This report tracks a search for the pressure that brings the mean nearest-neighbour distance of CaS (rock salt) to 2.7652 Å within 0.0030 Å, using PBEsol in VASP. At present, runs can be done only at 0, 1, 2, 3 and 4 GPa.

The first result, at 0 GPa, is 2.8194 Å.

The value so far is too high. Since pressure usually brings the atoms closer together, the next run used 2 GPa, which gave 2.7908 Å.

A linear estimate from the last two runs puts the target near 3.8 GPa. We run at 4 GPa, the closest available setting, and get 2.7658 Å.

The result meets the target of 2.7652 Å within tolerance, and the search is complete.

The runs described above are collected below in the order they were carried out.

| pressure (GPa) | mean nearest-neighbour distance (Å) |
|---|---|
| 0 | 2.8194 |
| 2 | 2.7908 |
| 4 | 2.7658 |